## Looking through crystals that contain antimony to match a required shear modulus

I wanted to find out which of 14 crystals that contain antimony had a shear modulus of 27.00 GPa, within 1.00 GPa. The candidates were calculated one at a time with PET-MAD-S 1.6 in UPET 0.3.1.

The table below lists the volume per atom of each candidate, taken from earlier calculations.

```
candidate,structure,volume per atom (Å³)
In3SbP2,C222_1,28.470
AlGaIn4Sb6,Cm,32.974
In5Sb3AsP,R3m,31.670
AlGaSbN,Pmm2,18.246
Cs3KAg2BiSb,Pm,41.050
Al2In2SbAs3,Pm,26.982
Ga3SbAs2,I-4m2,24.770
Na2Be2SbAs,P-6m2,20.933
Zr10AlGaSb6,P-31m,21.303
Ti4AlSbC2,P-6m2,14.366
AlInSbN,Cm,20.099
Al7Sb5As2,R3m,27.599
Al2In6Sb2As5P,Imm2,28.226
Al2Ga2Bi2SbP,C2,28.032
```

Earlier results showed a trend for crystals that contain antimony: those with a larger volume per atom mostly had a lower shear modulus. This guided which candidate was tried.

The first candidate was Ti4AlSbC2, with a calculated shear modulus of 94.75 GPa.

The value was too high. The next candidate therefore had a larger volume per atom: AlGaIn4Sb6, with 32.974 Å³, which gave 23.18 GPa.

From a straight line through the last two results, the target corresponded to a volume per atom of about 31.981 Å³. Among the candidates left, In5Sb3AsP was nearest at 31.670 Å³. Its result was 21.84 GPa.

For In5Sb3AsP, the result went the wrong way, against the rule of thumb. The volume per atom was therefore not the whole story, and the search continued. Because the result was too low, the search turned to a smaller volume per atom. In3SbP2, with a volume per atom of 28.470 Å³, gave 26.91 GPa.

This crystal was therefore the one sought, found after four runs.